## Finding a target density among crystals of space group P-31m

This section describes a search among 8 crystals of space group P-31m for a density of 8.473 g/cm³, allowing 0.300 g/cm³. Candidates are calculated one at a time with PBEsol in VASP 6.6.1. The known values of the mean atomic mass for all candidates are collected in the table below.

| candidate | mean atomic mass (u) |
|---|---|
| Tl2MoO6 | 66.74 |
| CdAs2O6 | 39.81 |
| W2C | 126.56 |
| Mn6O | 49.38 |
| CaAs2O6 | 31.77 |
| Zr10AlGaPb6 | 125.12 |
| W2Si | 131.92 |
| W2Ge | 146.77 |

For crystals of space group P-31m, earlier results indicate that the density is mostly higher where the mean atomic mass is higher. The choice of candidates follows this trend.

The first candidate is W2Si. Its density is 12.531 g/cm³.

The result lies above the target, and we therefore turn to a crystal with a lower mean atomic mass: Tl2MoO6, whose mean atomic mass is 66.74 u. It gives 8.678 g/cm³.

This value lies within the tolerance of the target, so this crystal is the one we were looking for.